Suppose we need the volume per atom of NiSi (Pmmn) to be 11.149 Å³, within 0.006 Å³. We find the biaxial strain in the (010) plane that achieves this by calculating with LDA in CP2K at one setting after another. Only a fixed set of settings is available for the runs, namely 0, +1.2, +2.4 and +3.6 %.

To start, we try 0 %, which gives 10.963 Å³. The result so far is too low. Since stretching a crystal usually gives it more volume, the next setting should lie on the side that corrects this, so we ran +1.2 %, which gave 11.053 Å³. A linear estimate from the last two runs puts the target at roughly +2.5 %. The nearest setting available is +2.4 %, and the run there yields 11.135 Å³. That was a step the right way, yet too small. The next run is further on, at +3.6 %, and it yields 11.151 Å³. This result meets the target within the tolerance, so we stopped the search at this point.